Search over pressure for a chosen change in volume per atom of HgTe (zinc blende)

Which pressure gives HgTe (zinc blende) a change in volume per atom of -10.10 %, within 0.40 %? Each run is a PBEsol calculation in VASP. The available settings are 2, 4, 6 and 8 GPa, and no runs can be made at other values.

Initial setting 8 GPa gives -12.59 %.

The first run used a setting at one end of the available range, and its value came out too low. Only settings on one side remain, so the next run uses 4 GPa. It gives -7.49 %.

Drawing a straight line through the last two results gives about 6.0 GPa. 6 GPa is the nearest setting and yields -10.24 %.

This meets the target within the tolerance, and no further runs are needed.